For GeSn2Se6 (P-31m), I determine with rev-vdW-DF2 calculations in Quantum ESPRESSO 7.5 the biaxial strain in the (0001) plane at which the mean nearest-neighbour distance comes to 2.655 Å within 0.002 Å. Only the settings -1.2, 0, +1.2 and +2.4 % could be computed, so the answer has to be chosen from among them.

At 0 %, the first calculation yields 2.641 Å. At this point my result was too low. It is known that stretching a crystal usually moves its atoms apart, so the next setting I chose was +2.4 %, and it yielded 2.673 Å.

From a linear estimate based on the last two runs, I expect the target near +1.0 %. I run the closest available setting, +1.2 %, and obtain 2.655 Å. With 2.655 Å at +1.2 %, the target of 2.655 Å is reached after three runs.